### Selection by maximum gap near the Fermi level within a set of point defects in crystals that contain silicon

The goal is to find, among 10 point defects in crystals that contain silicon, a crystal with a maximum gap near the Fermi level of 4.44 eV. A deviation of 0.20 eV is accepted. The maximum gap near the Fermi level of each candidate is computed separately with PBE in VASP.

The candidates and their distances to the site's neighbours, known from earlier calculations, are shown in the table below.

```
candidate,crystal structure,defect,mean distance to neighbours (Å)
Si14GeSn,P-42m,"As-doped, cell of 32 atoms",2.4577
Al2Ga2SiO8,Cm,"Zn-doped, cell of 26 atoms",2.0866
VCoSi,half-Heusler,25% Ti,2.4114
ZrHfSi2O8,I-4m2,"B-doped, cell of 48 atoms",1.4958
Si3GeO8,C2,"Ga-doped, cell of 24 atoms",1.8317
Si3Ge2,Cm,"Sb-doped, cell of 30 atoms",2.6273
Si3SnO8,C2/m,"Ge-doped, cell of 36 atoms",1.9039
RuSi,P2_13,"Ge-doped, cell of 32 atoms",2.7570
Si2GeN4,I-42d,"B-doped, cell of 28 atoms",1.6231
TiSiO4,C2,"N-doped, cell of 36 atoms",1.6979
```

For point defects in crystals that contain silicon, earlier results link the distance to the site's neighbours and the maximum gap near the Fermi level. Where the distance to the site's neighbours is larger, the maximum gap near the Fermi level is mostly smaller. This guides the selection.

First, Zn-doped Al2Ga2SiO8 is calculated. The result is 2.98 eV. The target is higher than this result. A candidate with a smaller distance to the site's neighbours is therefore chosen. N-doped TiSiO4, at 1.6979 Å, gives 1.86 eV. Against the trend, N-doped TiSiO4 gives a result further from the target. The search goes on, with distance to the site's neighbours as a guide but not a rule. Since the result is too low, the next candidate has a smaller distance to the site's neighbours: B-doped ZrHfSi2O8, at 1.4958 Å, giving 4.33 eV. This matches the target of 4.44 eV within the tolerance. It is the crystal that was sought.